Which of the point defects in crystals that contain yttrium meets the change in volume per atom requirement

Goal: pick, from 10 point defects in crystals that contain yttrium, a crystal with a change in volume per atom of 2.4 % within 0.2 %. The change in volume per atom comes from r2SCAN+D3(BJ) runs in the unnamed plane-wave code, one candidate at a time. We already know the distance to the site's neighbours of each candidate from earlier calculations, listed here.

```
candidate     crystal structure                      defect  mean distance to neighbours (Å)
Y                           fcc  La-doped, cell of 27 atoms                           3.6039
YSc3AlN5                    R3m   S-doped, cell of 30 atoms                           2.4832
YTaO4                      C2/c  Mo-doped, cell of 24 atoms                           1.8736
Y3ScCu4                   Im-3m  Sr-doped, cell of 32 atoms                           3.1814
Th3Y                 Cu3Au type  Sr-doped, cell of 32 atoms                           3.6435
Y2CS                       R-3m  Si-doped, cell of 28 atoms                           2.7267
YSc4N5                   I4/mmm  Hf-doped, cell of 50 atoms                           2.2140
Y2O3                      P-3m1  Ti-doped, cell of 45 atoms                           2.3578
Y3Al2GaIn2N8                 Cm  Ca-doped, cell of 32 atoms                           2.3731
YScInN3                    I4mm  Si-doped, cell of 30 atoms                           2.5883
```

Earlier results show a trend within point defects in crystals that contain yttrium. A larger distance to the site's neighbours mostly comes with a larger change in volume per atom, which points to the next candidate.

1. The first candidate is Ti-doped Y2O3, with a change in volume per atom of -0.8 %.
2. That is too low, so the next candidate has a larger distance to the site's neighbours: Sr-doped Y3ScCu4, at 3.1814 Å. It gives 2.5 %.

This crystal fits the target of 2.4 %, and the search stops here.